Among 10 crystals of space group R-3m, which one reaches a density of 6.68 g/cm³ within 0.30 g/cm³? The density is calculated for a single candidate at a time, using PBE in Quantum ESPRESSO 7.5.

The mean atomic mass needs no new calculation. The values for all candidates are these:

```
candidate,mean atomic mass (u)
ZrHf,135
CuScO2,35
Al2Cu3Ir3,103
NaHF2,15
Cs2BrCl,95
Sc5Al2N7,27
CrAgO2,48
HfTiO4,48
GePbCl4,70
GaCu2Ag4Si,82
```

To choose the next candidate, we rely on a trend seen in earlier results for crystals of space group R-3m: a higher mean atomic mass mostly comes with a higher density.

Our first choice is GaCu2Ag4Si. Its density is 8.68 g/cm³. To bring the result down, we choose CrAgO2, whose mean atomic mass is lower at 48 u. The calculation gives 6.47 g/cm³. Its value matches the target of 6.68 g/cm³ within the tolerance, so this is the crystal the search was meant to find.